Among 10 antimony-doped crystals, we look for a change in volume per atom of 0.60 %, allowing 0.07 %. Candidates are calculated one after another with LDA in GPAW. Earlier calculations provide the following distances to the site's neighbours for the candidates.

```
candidate   crystal structure                      defect  mean distance to neighbours (Å)
Ge7Sn                    Pmm2  Sb-doped, cell of 32 atoms                           2.6283
Si5Ge4Sn3                P3m1  Sb-doped, cell of 36 atoms                           2.6210
SiGe                     P3m1  Sb-doped, cell of 36 atoms                           2.5757
Al6As5P                    Cm  Sb-doped, cell of 24 atoms                           2.5635
Ti4GeC3                 P-43m  Sb-doped, cell of 32 atoms                           2.5295
SiGe9                     R3m  Sb-doped, cell of 30 atoms                           2.6175
Cd2TeSe                 P-4m2  Sb-doped, cell of 32 atoms                           2.6873
Ge2SnTe2Se               P3m1  Sb-doped, cell of 24 atoms                           3.0374
Si7Ge                     R3m  Sb-doped, cell of 32 atoms                           2.5366
ZnS                       R3m  Sb-doped, cell of 24 atoms                           2.4948
```

Since earlier results for antimony-doped crystals mostly pair a larger distance to the site's neighbours with a smaller change in volume per atom, we choose candidates accordingly.

Sb-doped ZnS comes first, and its change in volume per atom is 3.06 %. The value is above the target. The next candidate should have a larger distance to the site's neighbours. Sb-doped Cd2TeSe has 2.6873 Å, and it gives -0.21 %. A straight line through the last two results puts the target at a distance to the site's neighbours of about 2.6396 Å. The closest remaining candidate is Sb-doped Ge7Sn (2.6283 Å), which gives 0.61 %. This crystal fits the search, and no further candidates need to be checked.